Which of the crystals of the CsCl type meets a linear thermal expansion coefficient at 300 K target

One candidate at a time, the linear thermal expansion coefficient at 300 K is calculated with PBEsol in VASP until one of 12 crystals of the CsCl type gives 6.5 ×10⁻⁶/K within 0.4 ×10⁻⁶/K. Debye temperature of each candidate, from earlier calculations:

```
candidate  elastic Debye temperature (K)
LuCd                              206.43
LuPd                              231.60
LuHg                              184.04
SrLi                              187.31
TiRe                              348.79
ScPd                              312.36
ZnRh                              395.40
InPd                              230.25
LuMg                              224.01
VMn                               602.27
LuZn                              250.44
ZrZn                              333.23
```

For crystals of the CsCl type, Debye temperature and linear thermal expansion coefficient at 300 K have mostly moved in opposite directions in earlier results: a higher Debye temperature, a smaller linear thermal expansion coefficient at 300 K. Candidates are picked accordingly.

First run on LuMg: 14.4 ×10⁻⁶/K. The result is too high. The next candidate is ZnRh, with a higher Debye temperature of 395.40 K. It gives 10.7 ×10⁻⁶/K. A linear estimate through the last two points gives a Debye temperature of about 589.95 K. Candidate VMn (602.27 K) is nearest and gives 6.5 ×10⁻⁶/K. This crystal is the one sought. Search complete.